### Thickness of a hydrogen-capped film with (001) faces as a route to a target band gap in Si (diamond)

To find the thickness of a hydrogen-capped film with (001) faces that brings the band gap of Si (diamond) to 1.097 eV within 0.070 eV, runs with r2SCAN in the unnamed plane-wave code are made at several settings. Runs could be performed at 4.1, 8.2, 12.2 and 16.3 Å and at no other settings.

Starting at 12.2 Å, the value obtained is 1.315 eV. A second run at 4.1 Å is needed, because the value is too high and one run does not reveal which way to move. It gives 2.521 eV. The last step went the wrong way, so the next run is at 16.3 Å, on the other side. It gives 1.112 eV. The result falls within the tolerance, which concluded the search.